**Tuning the maximum zone-centre phonon frequency without LO shift of Mg2SiO4 (P-3m1) by biaxial strain in the (10-10) plane**

Sought: the biaxial strain in the (10-10) plane at which Mg2SiO4 (P-3m1) has a maximum zone-centre phonon frequency without LO shift of 917 cm⁻¹, within 5 cm⁻¹. Calculated with PET-OMat-S+D3(BJ) in UPET 0.3.1. Runs are possible only at the following settings: -3, -1.5, 0, +1.5 and +3 %.

The first run, at −3 %, gives 1012 cm⁻¹. The result of the first run, made at an end of the range, is too high. Only settings on one side are left, and −1.5 % comes next, giving 990 cm⁻¹. Taking the last two runs as a straight line, the target falls at about +3.5 %. The closest setting available, +3 %, yields 914 cm⁻¹. This is within the tolerance. The search is complete after three runs.